I want to know at what biaxial strain in the (100) plane the density of Al3Ga2Sb5 (Imm2) comes to 4.753 g/cm³, within 0.008 g/cm³, and I determine this from r2SCAN calculations run in VASP 6.6.1. The settings open to me are -2.25, -1.5, -0.75 and 0 %. Nothing in between can be run.

A first calculation at 0 % yields 4.702 g/cm³. Status: the value is too low. From physics, stretching a crystal usually lowers its density. I therefore ran -1.5 % next, which returned 4.803 g/cm³. The straight line through the last two results meets the target at about -0.76 %. At -0.75 %, the closest setting, the result is 4.753 g/cm³. This value is acceptable, and I stopped the search.